Which biaxial strain in the (100) plane gives SrRuO3 (I4/mcm) the maximum atomic spin moment we want?

Using PBEsol in VASP 6.6.1, we search for the biaxial strain in the (100) plane at which the maximum atomic spin moment of SrRuO3 (I4/mcm) equals 1.07 μB within 0.01 μB. For the geometry, we used structures that had already been relaxed with PBE. You can only run the calculation at the following settings: -2.4, -1.6, -0.8 and 0 %.

The first run, at 0 %, gives 1.22 μB. Our first run sat at the end of the range of settings, and its value came out too high. Only settings on one side remain, so we try −1.6 % next, which gives 1.14 μB.

A linear estimate based on the last two runs points to about −3.00 %. We take the nearest available setting, −2.4 %, which gives 1.07 μB. The result is within the tolerance, and the search is finished after three runs.